Target: a mean nearest-neighbour distance of 2.3033 Å for HfN (rock salt), within 0.0040 Å. Variable: share of Hf replaced by In. Method: r2SCAN+SOC in the unnamed code. The calculations can be done at 0, 25, 50 and 75 % and at no other setting.

The first run is at 0 %. It gives 2.2616 Å. The first run used a setting at one end of the range. Its result was too low. Only settings on one side remain. The next run uses 25 % and gives 2.2891 Å. Not far enough yet. Continuing in the same direction, the run at 50 % gives 2.3008 Å. The tolerance is met. The search stops here.